Goal of this workflow: among 11 crystals that contain tantalum, find one whose formation energy is within 0.0600 eV/atom of -0.5971 eV/atom. The candidates are calculated one at a time in VASP 6.6.1 at the r2SCAN+rVV10 level.

Here is the mean nearest-neighbour distance for each candidate, as found in earlier calculations.

```json
[
  {"candidate": "TaMo2Te4Se2 (P3m1)", "mean nearest-neighbour distance (Å)": 2.6817},
  {"candidate": "Ta2Si3Ge (Amm2)", "mean nearest-neighbour distance (Å)": 2.6916},
  {"candidate": "TaPtSe4 (P2/m)", "mean nearest-neighbour distance (Å)": 2.5505},
  {"candidate": "Ta3WTe7S (Pm)", "mean nearest-neighbour distance (Å)": 2.7211},
  {"candidate": "TaSn2BiO6 (Pmm2)", "mean nearest-neighbour distance (Å)": 2.0574},
  {"candidate": "TaS2 (P6_3/mmc)", "mean nearest-neighbour distance (Å)": 2.4705},
  {"candidate": "TiTaS4 (P-3m1)", "mean nearest-neighbour distance (Å)": 2.4436},
  {"candidate": "TiTaSn2O6 (Pmm2)", "mean nearest-neighbour distance (Å)": 2.0010},
  {"candidate": "Hf2TaSe4S2 (P3m1)", "mean nearest-neighbour distance (Å)": 2.5860},
  {"candidate": "TaSnSe4 (P-3m1)", "mean nearest-neighbour distance (Å)": 2.6508},
  {"candidate": "Ta3V2CrC6 (P-6)", "mean nearest-neighbour distance (Å)": 2.0332}
]
```

For crystals that contain tantalum, earlier calculations suggest that mean nearest-neighbour distance and formation energy tend to rise together. The choice of the next candidate follows this trend. The first candidate is TaMo2Te4Se2, and its formation energy comes out at -0.4973 eV/atom. We need to come down, so we try TaSnSe4, whose mean nearest-neighbour distance of 2.6508 Å is smaller. The calculation gives -0.6363 eV/atom. This crystal meets the target within the tolerance. The search took two runs in total.